For VB2 (P6/mmm), the goal is a product of resistivity and mean free path of 7.029 ×10⁻¹⁶ Ω m² within 0.008 ×10⁻¹⁶ Ω m², and AM05 calculations in VASP are used to find the strain along [11-20] under uniaxial stress that achieves it. Because the runs could be performed only at -0.75, 0, +0.75 and +1.5 %, the search for the wanted value is restricted to these settings.

We begin at 0 %, which yields 7.049 ×10⁻¹⁶ Ω m².

This is too high, and a single run does not show which way to go, so a second run is made at -0.75 %. It gives 7.011 ×10⁻¹⁶ Ω m². The target of 7.029 ×10⁻¹⁶ Ω m² falls between the results for -0.75 % and 0 %, and since no setting lies between these two, the search stops here without success. Of the pair, -0.75 % comes closest, at 7.011 ×10⁻¹⁶ Ω m². A linear estimate between the two gives about -0.39 %.